Adjusting the biaxial strain in the (10-10) plane to reach a wanted band gap in MgZn5Se6 (P3m1)

Our target is a band gap of 1.75 eV for MgZn5Se6 (P3m1), with a tolerance of 0.01 eV. The quantity to vary is the biaxial strain in the (10-10) plane. Calculations are done with PBE in SIESTA. Before these calculations, all structures had been relaxed with LDA. The calculations are limited to the settings -0.8, 0, +0.8 and +1.6 %.

A first calculation at 0 % yields 1.85 eV. That is too high. A single point does not show the trend. A run at +0.8 % gives 1.75 eV. This lies within the tolerance, so we are done.